Exercise: searching silicon-doped crystals that contain nitrogen for a wanted substitution energy

This example searches among 10 silicon-doped crystals that contain nitrogen. The goal is a substitution energy of 2.648 eV, within 0.300 eV. Each run calculates one candidate with r2SCAN in VASP 6.6.1.

Earlier calculations give the distance to the site's neighbours of each candidate. They are listed below.

| candidate | crystal structure | defect | mean distance to neighbours (Å) |
|---|---|---|---|
| B3PN2 | P3m1 | Si-doped, cell of 24 atoms | 1.8992 |
| ScGaN2 | P3m1 | Si-doped, cell of 36 atoms | 1.7995 |
| ZnN2O6 | Pa-3 | Si-doped, cell of 36 atoms | 1.5559 |
| B2PN | R3m | Si-doped, cell of 28 atoms | 1.9215 |
| Al3GaIn2N6 | P3m1 | Si-doped, cell of 36 atoms | 1.8123 |
| TaBiSN2 | P-6m2 | Si-doped, cell of 30 atoms | 1.7288 |
| Al3Ga2In3N8 | P3m1 | Si-doped, cell of 48 atoms | 1.7945 |
| In4PN3 | P-43m | Si-doped, cell of 32 atoms | 2.4561 |
| Al2PN | P3m1 | Si-doped, cell of 36 atoms | 2.3240 |
| GaAlN2 | P3m1 | Si-doped, cell of 48 atoms | 1.7989 |

What do earlier results tell us? For silicon-doped crystals that contain nitrogen, the substitution energy is mostly higher when the distance to the site's neighbours is larger. We pick candidates with this in mind. Start with Si-doped B2PN. Its substitution energy is 2.072 eV. Too low. We move to a larger distance to the site's neighbours and choose Si-doped Al2PN (2.3240 Å). This gives 2.727 eV. This is the crystal sought. We found it after two runs.